### Finding the biaxial strain in the (001) plane that gives Al4AsP3 (P-4m2) a chosen mean nearest-neighbour distance

For Al4AsP3 (P-4m2), we search for the biaxial strain in the (001) plane that brings the mean nearest-neighbour distance to 2.413 Å, accepting any result within 0.001 Å. All runs use PBE in VASP. Runs are available at 0, +0.75, +1.5 and +2.25 % and at no other settings.

A first calculation at +2.25 % returns 2.419 Å. The value obtained so far is too high. Since stretching a crystal usually moves its atoms apart, the next run uses +0.75 %, which gives 2.407 Å. From the last two results, a linear estimate places the target at roughly +1.50 %. The run at +1.5 %, the nearest available setting, yields 2.413 Å. The result is close enough to the target of 2.413 Å, and no further runs are needed.